**Finding the biaxial strain in the (0001) plane that gives Ge7Sn (P3m1) the wanted volume per atom**

At which biaxial strain in the (0001) plane does the volume per atom of Ge7Sn (P3m1) come to 24.34 Å³, within 0.09 Å³? Calculations with PBEsol in SIESTA answer this. Runs can only be set up at the following settings: -1.5, 0, +1.5 and +3 %.

The search begins at 0 %, which gives 24.90 Å³. So far the result is too high, and it is known that stretching a crystal usually gives it more volume. The search therefore continues with -1.5 % and obtains 24.30 Å³. With this, the result is within the tolerance and we stop after two runs.